### Picking a crystal by its minimum direct gap from among crystals of space group Imm2

Using mBJ in VASP, I searched 9 crystals of space group Imm2 for a minimum direct gap of 2.425 eV, within 0.100 eV, one calculation at a time. The structures themselves come from an earlier relaxation with PBEsol.

For every candidate, the mean atomic mass is already known:

| candidate | mean atomic mass (u) |
|---|---|
| Zn2CdSnO4 | 53 |
| SiSn | 73 |
| AlBi3O6 | 75 |
| Zn7Se6S | 69 |
| ScAl2GaO6 | 26 |
| Sn2Pb4Sb2O13 | 72 |
| Sn2Pb4P2O13 | 64 |
| HfSi2GeO8 | 36 |
| AlIn2AsP2 | 66 |

Among crystals of space group Imm2, earlier results suggest that a higher mean atomic mass mostly goes with a smaller minimum direct gap. That gave me a way to choose.

I began with Zn7Se6S and got 2.890 eV.

The result is above the target, so I picked AlBi3O6, whose mean atomic mass is higher at 75 u. It gives 2.365 eV.

With this, the search is over: this crystal is the one I was after.